### Screening crystals of four elements for a target volume per atom

This page tracks a search through 11 crystals of four elements for a volume per atom of 24.71 Å³ within 0.60 Å³, with each candidate calculated separately in SevenNet 0.13.0 at the SevenNet-l3i5+D3(BJ) level.

Each candidate's mean atomic mass is known in advance, as shown in the following table.

| candidate | structure | mean atomic mass (u) |
|---|---|---|
| Mg2TiSnO6 | Pmm2 | 31 |
| Ga4TeSeS2 | P3m1 | 69 |
| LaYAl2O6 | P4/mmm | 38 |
| Sr2ZrHfO6 | I4/m | 54 |
| YSc2Al2N5 | Immm | 30 |
| BaSrTi2O6 | R3m | 42 |
| HfSn3Se6S2 | P3m1 | 89 |
| Sr2HfTiO6 | I4/m | 50 |
| Zr6TiGeO16 | C2 | 38 |
| NaLi3C2O6 | P-3m1 | 14 |
| Mg3Zn2HgO6 | Cm | 42 |

Among crystals of four elements, a higher mean atomic mass has mostly gone together with a larger volume per atom in earlier results. We use this to choose the next candidate. Starting with Mg2TiSnO6, the volume per atom is 13.23 Å³. Because the result is too low, we choose Ga4TeSeS2 next, whose mean atomic mass of 69 u is higher. Its value is 24.82 Å³. Since the result agrees with the target value, 24.71 Å³, within the tolerance, this is the crystal we wanted.